Among 8 crystals that contain gold, one with an effective electron mass of 0.161 mₑ within 0.020 mₑ is searched for. Each candidate is calculated in turn with PBEsol using GPAW. The table below lists the band gap of every candidate, as obtained in earlier calculations.

```
candidate,band gap (eV)
LiIn2AuSe4 (I-4),0.31
CsAuI2Cl (I4/mmm),0.44
Rb2Zr2Au2PN3 (Fmm2),0.56
TaAu3Te2Se2 (Cmm2),0.67
AuAsP2Se7 (C2),0.41
Cs2Au2I5Cl (I4mm),0.40
GaInAu2S6 (P1),1.11
Li2AuCl3 (Cmcm),1.70
```

Among crystals that contain gold, a larger band gap has mostly been found together with a larger effective electron mass in earlier calculations, and the search is guided accordingly. First, LiIn2AuSe4 is calculated. Its effective electron mass is 0.052 mₑ. Since the value is too low, Rb2Zr2Au2PN3 is calculated next for its larger band gap of 0.56 eV. The result is 0.266 mₑ. From a straight line through the two latest results, a band gap of about 0.44 eV is expected. Of the remaining crystals, CsAuI2Cl (0.44 eV) is nearest, giving 0.154 mₑ. This crystal is therefore the one that was sought, and the search ends.